Which of 11 crystals of three elements has a volume per atom of 9.485 Å³ within 0.300 Å³? To answer this, candidates were calculated one after another using CHGNet 0.3.0 as implemented in the chgnet package. The following table gives the known mean atomic mass for every candidate.

```
candidate,mean atomic mass (u)
V3GeN (Cmcm),47.9
TiVC2 (R-3m),30.7
Sr2MnO4 (I4/mmm),42.0
GaInP2 (R3m),61.6
Al2CoO4 (spinel),25.3
GaAlN2 (P4/mmm),31.2
Mg3CuO4 (Pm-3m),25.1
VSbO4 (Cmmm),39.4
PbZrO3 (cubic perovskite),69.3
Lu2SeO2 (P-3m1),92.2
FeCoB2 (Pmn2_1),34.1
```

The choice of the next candidate draws on earlier results for crystals of three elements, in which a higher mean atomic mass was mostly accompanied by a larger volume per atom.

For GaInP2, taken first, the result is 23.113 Å³.

As the result exceeds the target, we turned to Al2CoO4, whose mean atomic mass is lower (25.3 u). The calculated value is 9.798 Å³.

Since the result is too high, a candidate with a lower mean atomic mass was selected, namely Mg3CuO4 (25.1 u), which gives 9.589 Å³.

The search thus ends with this crystal, whose value agrees with the target of 9.485 Å³ within the tolerance.